### Tuning the mean nearest-neighbour distance of FePd2Pt (Pmmm) through the strain along [010] under uniaxial stress

The aim of this part of the work was to locate the strain along [010] under uniaxial stress for which the mean nearest-neighbour distance of FePd2Pt (Pmmm) equals 2.6536 Å within a tolerance of 0.0010 Å. The calculations were carried out with EAM in LAMMPS. Since runs are possible only at -1.6, -0.8, 0, +0.8 and +1.6 %, the answer is restricted to these values.

Starting at 0 %, we obtain 2.6504 Å. The value is below the target, but a single point cannot reveal which way to move, so a further calculation at +1.6 % was performed. It gives 2.6378 Å. Since the change went the wrong way, the following run was placed on the opposite side, at -0.8 %. It gives 2.6541 Å. This is close enough to the target of 2.6536 Å to fall within the tolerance, which ended the search. If one interpolates between the runs, the target of exactly 2.6536 Å is reached near -0.692 %.

The table below lists all of the runs described above in the order in which they were performed.

| strain (%) | mean nearest-neighbour distance (Å) |
|---|---|
| 0 | 2.6504 |
| 1.6 | 2.6378 |
| -0.8 | 2.6541 |